Calculations with PET-OMAD-S (UPET 0.3.1) were used to establish which strain along [001] under uniaxial stress brings the volume per atom of TiO2 (Pbca) to 10.592 Å³, with a tolerance of 0.005 Å³. At -3, -2, -1 and 0 %, and at no other setting, runs could be performed.

The first run, at 0 %, gives 10.630 Å³.

Given that stretching a crystal usually gives it more volume, and that the value so far is too high, the next setting is −1 %. It gives 10.595 Å³.

With this value inside the tolerance, the search is complete.